## Screening crystals with the fcc structure for a wanted elastic constant C44

Question: which of 10 crystals with the fcc structure has an elastic constant C44 of 44.5 GPa, within 6.0 GPa? The elastic constant C44 is calculated for one candidate at a time, with PET-MAD-S 1.6 in UPET 0.3.1.

Listed here: volume per atom for every candidate, taken from earlier calculations.

```
candidate	volume per atom (Å³)
Ru	13.591
Sc	25.380
Pt	15.415
Rh	13.751
Zr	23.625
Ag	17.463
Cu	11.462
Lu	28.262
In	25.990
Al	15.930
```

Guide for the choice: in earlier results for crystals with the fcc structure, a larger volume per atom mostly comes with a lower elastic constant C44.

For Lu, taken first, the elastic constant C44 is 25.2 GPa. The result lies below the target. The next candidate therefore has a smaller volume per atom: In, at 25.990 Å³, which gives 3.0 GPa. Contrary to the guide, In gives a result further from the target. The search goes on with the volume per atom as a rough pointer only. To bring the value up, Zr is chosen (volume per atom 23.625 Å³, smaller). Result: 44.8 GPa. Close enough to 44.5 GPa, so this crystal is the answer. Stopped after three runs.